This search asks at which share of Li replaced by Na the mean nearest-neighbour distance of Li (bcc) reaches 3.65 Å, within 0.03 Å. PET-MAD-S 1.6 calculations in UPET 0.3.1 answer it. Runs exist only at the following settings: 0, 16.7, 66.7, 83.3 and 100 %.

A first run at 83.3 % returns 3.50 Å. The value lies below the target. A single run cannot tell the direction, so we try 66.7 % next and obtain 3.39 Å. The value moves away from the target. We switch direction and run at 100 %, which yields 3.66 Å. The result is close enough to the target, and no further run is needed. Interpolated between the runs, exactly 3.65 Å corresponds to about 99.0 %.